Finding the right biaxial strain in the (001) plane for a chosen band gap in Si (C2/m)

The goal is a band gap of 0.41 eV for Si (C2/m), give or take 0.01 eV. The question is what biaxial strain in the (001) plane gets there. We use r2SCAN calculations in the unnamed code to find out. Runs were possible at a fixed set of settings only. These were -0.8, 0, +0.8 and +1.6 %.

We start at +1.6 %. The result is 0.30 eV. A value that is too low at an end of the range leaves just one direction to go. So the search moves to +0.8 %. This run gives 0.36 eV.

A linear estimate puts the target at roughly +0.13 %. We try 0 %, the nearest setting, and get 0.42 eV. That meets the target of 0.41 eV, so the search is over.